**Finding the share of N replaced by As that sets the lattice parameter b of Ta2Nb3N5 (C2)**

Question: at which share of N replaced by As does the lattice parameter b of Ta2Nb3N5 (C2) reach 5.0968 Å, within 0.0100 Å? We answer this with r2SCAN calculations in VASP. Only the settings 0, 6.67, 10 and 20 % are available for runs.

The search begins at 20 %, with a result of 5.3485 Å. The opening run used one end of the settings. Its value is above what we want. Only the settings on one side can help now. With 10 %, the result is 5.2119 Å.

A linear estimate from the last two points puts the target near 1.6 %. We run 0 %, the closest setting. It gives 5.1031 Å. That is within the tolerance of the target. The search ends here.